**Search among crystals that contain tellurium for a given shear modulus**

Which of the 12 crystals that contain tellurium reaches a shear modulus of 31.5 GPa, within 0.4 GPa? To answer this, PET-OMat-S+D3(BJ) calculations in UPET 0.3.1 are run for one candidate at a time.

Earlier calculations give the volume per atom of each candidate, as listed below.

```
candidate	structure	volume per atom (Å³)
Mg6TeS5	C2	23.7
Zn4Te2SeS	Pm	24.6
Bi4TeSeS4	Cm	27.4
Hg3TeSeS	P3m1	30.1
Cd5TeSe4	I-4m2	29.8
BiSb3Te4S2	R3m	29.6
HgTe	zinc blende	35.2
Zn6TeS5	C2	20.7
Ga8TeSe7	P3m1	25.2
LuAgTeSe	R3m	24.8
In2GeTe	I-42d	32.9
Al7GaTe4Se4	R3m	27.4
```

Among crystals that contain tellurium, a larger volume per atom has mostly gone with a lower shear modulus in earlier results. The choice of candidates follows this trend.

The first candidate is LuAgTeSe, with a shear modulus of 17.4 GPa. This is too low, so a crystal with a smaller volume per atom is next: Zn6TeS5, with 20.7 Å³. It gives 31.2 GPa. With this result, the crystal sought has been found.